This entry records a search for the biaxial strain in the (111) plane at which InAg3 (Cu3Au type) has a density of 9.489 g/cm³, to within 0.010 g/cm³. All runs use PBE in SIESTA. The accessible settings are limited to -0.8, 0, +0.8 and +1.6 %, and the answer is therefore confined to these values.

At +1.6 %, the result was 9.343 g/cm³. Since the value so far is too low and stretching a crystal usually lowers its density, the search continued with +0.8 %. This run gave 9.418 g/cm³. According to a linear estimate based on the last two runs, the target lies at about +0.04 %. The nearest possible setting is 0 %, and it gave 9.483 g/cm³. The result agrees with the target of 9.489 g/cm³ within the tolerance, so no further runs are needed. The search took three runs.